Which of 11 crystals of space group P4/mmm that contain oxygen has a maximum zone-centre phonon frequency without LO shift of 441 cm⁻¹, within 20 cm⁻¹? To answer this, we calculate the maximum zone-centre phonon frequency without LO shift of one candidate after another with PBEsol in VASP. The table below lists the bulk modulus of the candidates, as obtained in earlier calculations.

| candidate | bulk modulus (GPa) |
|---|---|
| NaCdO2 | 101.77 |
| Ca2TaAlO6 | 188.67 |
| ZrHfPb2O6 | 175.72 |
| BaSrO2 | 84.25 |
| CdCoO2 | 167.14 |
| Sr2ZrTiO6 | 173.53 |
| YScAl2O6 | 215.71 |
| Li5AgSO2 | 57.18 |
| ZnCdSn2O4 | 127.44 |
| Mg2ZrTiO6 | 178.69 |
| NbGaPb2O6 | 178.59 |

For crystals of space group P4/mmm that contain oxygen, earlier results indicate that the maximum zone-centre phonon frequency without LO shift is mostly higher where the bulk modulus is higher. The choice of candidate is guided accordingly.

The search starts at ZnCdSn2O4, whose calculated maximum zone-centre phonon frequency without LO shift is 285 cm⁻¹.

As the result is too low, we proceed to CdCoO2, whose bulk modulus of 167.14 GPa is higher. The calculation gives 454 cm⁻¹.

The result matches the target of 441 cm⁻¹ within the tolerance, so this is the crystal we were looking for.